# Search for a target maximum zone-centre phonon frequency without LO shift among crystals that contain palladium

Among 15 crystals that contain palladium, a crystal is sought whose maximum zone-centre phonon frequency without LO shift equals 250.74 cm⁻¹, within 6.00 cm⁻¹. Each candidate is calculated in turn with PBE in VASP 6.6.1.

The table below gives the mean atomic mass of each candidate, which is available in advance.

\begin{tabular}{lrr}
\hline
candidate & structure & mean atomic mass (u) \\
\hline
PdPtSi2 & P2\_1/m & 89 \\
Pd2Si & antifluorite & 80 \\
Ni3Pd & Pmmm & 71 \\
MnCoPdPt & P4mm & 104 \\
Ni3Pd & Cmmm & 71 \\
TiPdSi2 & Pmc2\_1 & 53 \\
Al2AgPd & Heusler & 67 \\
PdMoSi & half-Heusler & 77 \\
LaPd2Ge2 & I4/mmm & 99 \\
Ni2Pd & P-3m1 & 75 \\
LiPd & WC type & 57 \\
MnAlNiPd & P4mm & 62 \\
CaPdCl6 & R-3 & 45 \\
Cs2PdAs2 & Cmcm & 104 \\
Mg2AgPd & P4/mmm & 66 \\
\hline
\end{tabular}

Among crystals that contain palladium, a higher mean atomic mass has mostly gone with a lower maximum zone-centre phonon frequency without LO shift in earlier results. The choice of candidate follows this.

The first candidate is PdMoSi, with a calculated maximum zone-centre phonon frequency without LO shift of 239.84 cm⁻¹.

Too low a result leads to Ni2Pd, a candidate with a lower mean atomic mass (75 u). The calculation gives 254.71 cm⁻¹.

The result matches the target of 250.74 cm⁻¹ within the tolerance, so this is the crystal that was looked for.